## Tuning Y2ScAlO6 (P-6m2) to a chosen volume per atom by varying the pressure

The question here is at which pressure the volume per atom of Y2ScAlO6 (P-6m2) reaches 12.31 Å³, within 0.03 Å³. We answer it with PBEsol calculations in Quantum ESPRESSO. Runs can be done at 0, 3, 6 and 9 GPa, but not at any setting in between or beyond.

The search begins at 0 GPa, with a result of 12.51 Å³. The value we have is too high, and we know that pressure lowers the volume per atom. That points us to 3 GPa. This run gives 12.30 Å³. That meets the target of 12.31 Å³. The search is complete after two runs.